We seek the pressure at which Ta5NbN6 (Cm) has a lattice parameter b of 5.790 Å, to within 0.005 Å. The lattice parameter b is calculated with PBE using VASP. Consider only 0, 5, 10 and 20 GPa, since runs at any other setting are not possible here.

At 0 GPa, the calculation yields 5.842 Å. The value so far is too high. Since pressure usually shortens the lattice parameters, the next setting is 10 GPa. It gives 5.789 Å. This lies within the tolerance, and the search ends. The exact value 5.790 Å corresponds, by interpolation between runs, to about 9.81 GPa.